## Locating the biaxial strain in the (10-10) plane at which CuAuSn2 (P-3m1) reaches a target density

At which biaxial strain in the (10-10) plane does the density of CuAuSn2 (P-3m1) reach 10.26 g/cm³, within 0.02 g/cm³? This is answered with revPBE+D3(BJ) calculations in CP2K. The available settings are limited to -1.5, 0, +1.5 and +3 %.

At +1.5 % the result is 10.04 g/cm³.

The value is too low. Since stretching a crystal usually lowers its density, the next setting is -1.5 %, which gives 10.27 g/cm³.

This meets the target of 10.26 g/cm³ within tolerance, so no further runs are needed.

The interpolated setting for exactly 10.26 g/cm³ is about -1.37 %.